The aim is to find the strain along [100] under uniaxial stress at which BiI (C2/m) has a minimum direct gap of 0.716 eV, to within 0.006 eV. Calculations use PBE+D3(BJ) in CP2K 2026.2. Only the settings 0, +0.75, +1.5 and +2.25 % can be used.

The search begins at 0 %, which gives 0.607 eV. The first run was at an end of the available range, and the result came out too low. This leaves settings on one side only. The next choice is +0.75 %, which gives 0.644 eV. A linear estimate from the last two runs puts the target near +2.21 %. We run at +2.25 %, the closest setting, and get 0.720 eV. This lies within the tolerance. The search stops here, after three runs.